# Screening of films that contain antimony with respect to ionisation energy

Which of 9 films that contain antimony has an ionisation energy of 4.92 eV, within 0.04 eV, was determined by calculating the ionisation energy of the candidates one by one with r2SCAN in VASP. Below, the band gap known from earlier calculations is tabulated for each of the candidates.

| candidate | crystal structure | film | band gap (eV) |
|---|---|---|---|
| NaSbO3(11-20) | R-3 | 10.7 Å | 2.7 |
| InAlSb2(11-20) | R3m | 11.2 Å | 0.9 |
| Al3SbPN(010) | Cm | 5.4 Å | 0.7 |
| AlGa2InSb4(11-20) | R3m | 4.4 Å | 1.4 |
| GaIn4Sb5(100) | I-4m2 | 9.3 Å | 0.8 |
| Al5SbAs3P(010) | Cm | 4.1 Å | 2.3 |
| AlGaSbAs(11-20) | P3m1 | 4.2 Å | 1.9 |
| AlGa2Sb3(11-20) | P3m1 | 6.6 Å | 0.2 |
| AlGa2SbAs2(100) | I-4m2 | 4.1 Å | 1.4 |

For films that contain antimony, earlier results indicate that the ionisation energy is mostly higher when the band gap is larger. This relation was applied in selecting the candidates.

Initially, Al5SbAs3P(010) was calculated, and its ionisation energy was found to be 5.89 eV. The result lay above the target. Accordingly, a candidate with a smaller band gap was selected, namely AlGa2SbAs2(100) (1.4 eV), which gave 5.11 eV. The value being above the target, the next candidate was InAlSb2(11-20), which has a smaller band gap (0.9 eV). It gave 4.93 eV. With this value, the crystal sought was found, and no further candidates were examined.